# Finding the biaxial strain in the (0001) plane that gives PbSb2O6 (P-31m) its wanted density

For PbSb2O6 (P-31m), we search for the biaxial strain in the (0001) plane that brings the density to 6.93 g/cm³, within 0.01 g/cm³. Each run uses PBEsol in VASP 6.6.1. The available runs use -1, 0, +1 and +2 %, and nothing lies in between.

We start at 0 % and obtain 6.87 g/cm³.

At this point the value is too low. The next run uses -1 %, because stretching a crystal usually lowers its density, and it gives 6.92 g/cm³.

That is close enough to the target of 6.93 g/cm³, and the search ends here.